The minimum optical phonon frequency of crystals of space group Pmn2_1 that contain germanium: a screening study

Among 14 crystals of space group Pmn2_1 that contain germanium, a crystal with a minimum optical phonon frequency of 56.52 cm⁻¹, within 3.00 cm⁻¹, is sought. Each candidate is calculated in turn with MACE-MPA-0 using MACE 0.3.16.

Values of bulk modulus for all candidates are available from previous calculations:

```
candidate   bulk modulus (GPa)
CoAuSiGe                 121.3
Pd2SiGe                  124.4
Ru2SiGe                  195.9
CoPdGe2                  132.2
MoSiGe                   190.1
CoPtGe2                  145.2
CoIrSiGe                 173.1
AgIrGe2                  117.6
HfNiGe2                  103.0
Zr2Ni2SiGe               154.4
Ti2Pt2SiGe               192.0
Pt2SiGe                  170.6
PdPtSiGe                 143.4
HfNiSiGe                  97.4
```

The choice of candidates follows a trend seen in earlier results for crystals of space group Pmn2_1 that contain germanium, where a higher bulk modulus mostly goes with a higher minimum optical phonon frequency. The calculation for CoPdGe2, chosen first, gives a minimum optical phonon frequency of 79.75 cm⁻¹. The value lies above the target, so HfNiGe2, whose bulk modulus is lower at 103.0 GPa, is calculated next. It gives 54.58 cm⁻¹. This crystal therefore meets the criterion, and the search stops after two runs.